Searching crystals that contain sodium for a chosen band gap

The search is for one of 9 crystals that contain sodium with a band gap of 2.1 eV, give or take 0.1 eV. Each candidate is calculated in turn with PBEsol in VASP. We can start from earlier results, which give the following values of mean nearest-neighbour distance for the candidates.

| candidate | structure | mean nearest-neighbour distance (Å) |
|---|---|---|
| Na4MgAg | I422 | 3.1073 |
| Na2Li | I4/mcm | 3.2560 |
| NaAgCl2 | R-3m | 2.7468 |
| Na3AsS4 | P-43m | 2.4121 |
| NaScZr2O6 | I-42m | 2.1459 |
| Na2MgSiO4 | C222_1 | 1.8458 |
| NaInI2O6 | Pc | 1.9224 |
| Na2SnPbO4 | P-6m2 | 2.1717 |
| NaLi3Ta4O12 | R32 | 2.0000 |

Among crystals that contain sodium, a larger mean nearest-neighbour distance has mostly gone together with a smaller band gap in earlier results. That helps decide which candidate to try.

First up is Na4MgAg, and its band gap is 0.0 eV. The result is below the target, so we turn to a crystal with a smaller mean nearest-neighbour distance, namely Na3AsS4 (2.4121 Å), which gives 2.7 eV. That is too high, so the next pick has a larger mean nearest-neighbour distance: NaAgCl2, at 2.7468 Å. It gives 2.4 eV. The trail ends here without a match. The pattern in the data points to a mean nearest-neighbour distance somewhere between 2.7468 Å and 3.1073 Å, but no candidate that is still untested lies in that range. Of the crystals we did try, NaAgCl2 came nearest, with 2.4 eV.